Goal of this workflow: a uniaxial stress of 3.203 GPa (within 0.400 GPa) for VWCN (P3m1), reached by adjusting the strain along [1-100] under uniaxial stress. Each run is a MACE-MPA-0 calculation in MACE. The set of settings that can be run is fixed to -1.6, -0.8, +0.8 and +1.6 %.

Our first setting is +0.8 %, which gives 2.164 GPa.

The result so far is too low. Since more stretching needs more tensile stress, the next run moves to +1.6 %, which gives 4.207 GPa.

The search ends without a match. The target 3.203 GPa lies between the results for +0.8 % and +1.6 %, which are neighbouring settings, but neither result is within the tolerance. The closest is +1.6 %, with 4.207 GPa. A straight line between the two results reaches the target at about +1.21 %.